For MgCdTeS (P3m1), I determine with PBE calculations in VASP 6.6.1 the share of Te replaced by Se at which the lattice parameter a comes to 4.339 Å within 0.008 Å. For this question I was limited to 0, 33.3, 66.7 and 100 %.

At 100 %, the first calculation yields 4.227 Å. I began at an extreme of the setting range and obtained a value below the target. That left settings on one side only, and I continued with 66.7 %, which yielded 4.283 Å. Drawing a straight line through the two most recent results, I place the target at about 33 %. The calculation at 33.3 %, the closest setting available, yields 4.338 Å. This is close enough to 4.339 Å to meet the tolerance, and I stopped there.